This search covers 12 crystals of space group R-3m. The target is a maximum zone-centre phonon frequency without LO shift of 448.5 cm⁻¹, within 20.0 cm⁻¹. We run MACE-MPA-0 in MACE for one candidate at a time.

For each candidate, the bulk modulus is known from earlier work. Here are the values.

```
candidate   bulk modulus (GPa)
SrAg4P2                   65.5
Hf4WSi5                  118.0
ScAl3Cu2O8               162.8
Li2ScTaRh4               141.8
Sn5Te2Se3                 42.7
Co3PtGeS2                112.5
LiGaO2                   125.1
FeNi4Au2                 166.4
Ta2Co3Ag                 206.6
Ta2Al3Cu                 179.4
TiMoN2                   278.2
Hg2SeS                    59.9
```

Among crystals of space group R-3m, the maximum zone-centre phonon frequency without LO shift is mostly higher where the bulk modulus is higher. This is known from earlier results. We choose candidates with it in mind.

First we calculate ScAl3Cu2O8. Its maximum zone-centre phonon frequency without LO shift is 647.7 cm⁻¹. Too high. We move to a lower bulk modulus and choose SrAg4P2, whose bulk modulus is 65.5 GPa. The result is 209.4 cm⁻¹. We draw a straight line through the last two results. It points to a bulk modulus of about 118.6 GPa. The closest remaining crystal is Hf4WSi5 (118.0 GPa). Its result is 325.2 cm⁻¹. The result is too low. Next comes a crystal with a higher bulk modulus. We take Li2ScTaRh4 (141.8 GPa) and get 437.6 cm⁻¹. This matches the target of 448.5 cm⁻¹. The search ends here.